**Finding the strain along [001] under uniaxial stress that gives AlGaInSb3 (Cm) the wanted density**

This part looks for the strain along [001] under uniaxial stress that gives AlGaInSb3 (Cm) a density of 5.113 g/cm³, within 0.005 g/cm³. All runs use PBEsol in SIESTA. The workflow supports runs at -3, -1.5, 0, +1.5 and +3 % and at no other settings.

Our first run is at 0 % and gives 5.152 g/cm³. With the value too high at this point, the physics helps: stretching a crystal usually lowers its density. Following that, the next setting is +3 %, which gave 5.099 g/cm³. The target lies between the results at 0 % and +3 %, so we try +1.5 %, which lies between them. It gives 5.126 g/cm³. Neither +1.5 % nor +3 % gets within the tolerance of the target, although 5.113 g/cm³ sits between their results and the two settings are neighbours. The closer result belongs to +1.5 %, at 5.126 g/cm³. Drawing a straight line between the two results, the target would be reached at about +2.2 %.

For reference, here are all the runs described above, in the order we made them.

| strain (%) | density (g/cm³) |
|---|---|
| 0 | 5.152 |
| 3 | 5.099 |
| 1.5 | 5.126 |